Which of 11 point defects in crystals that contain aluminium has a substitution energy of 2.1 eV, within 0.3 eV? To find out, the substitution energy is calculated with PBEsol in Quantum ESPRESSO for one candidate at a time.

The table below lists the change in volume per atom of each candidate, as known from earlier calculations.

```
candidate,crystal structure,defect,change in volume (%)
AlGaO3,R32,"Cl-doped, cell of 40 atoms",5.065
ScAlGa2N4,P-42m,"Cd-doped, cell of 32 atoms",2.490
AlP,zinc blende,"Si-doped, cell of 32 atoms",-1.106
Sc4AlN5,R-3m,"Si-doped, cell of 40 atoms",3.221
AlAgO2,P6_3/mmc,"S-doped, cell of 32 atoms",4.026
YAlPd,P-62m,"Li-doped, cell of 27 atoms",0.719
ZrAl3,Cu3Au type,"Hf-doped, cell of 32 atoms",-0.136
AlPtMo6,Pm-3,"In-doped, cell of 32 atoms",0.993
Li2AlAg,F-43m,"Pb-doped, cell of 32 atoms",2.628
Al2O3,R-3c,"F-doped, cell of 40 atoms",2.524
Al4As3P,R3m,"Ge-doped, cell of 32 atoms",0.999
```

We know from earlier results that, within point defects in crystals that contain aluminium, a larger change in volume per atom usually comes with a higher substitution energy, and we let this guide the choice.

For Hf-doped ZrAl3, the first candidate, the calculation yields 0.4 eV.

To raise the value, the next candidate is Ge-doped Al4As3P, with a larger change in volume per atom, namely 0.999 %. Its result is 2.1 eV.

The result agrees with the target within the tolerance, so the search ends with this crystal.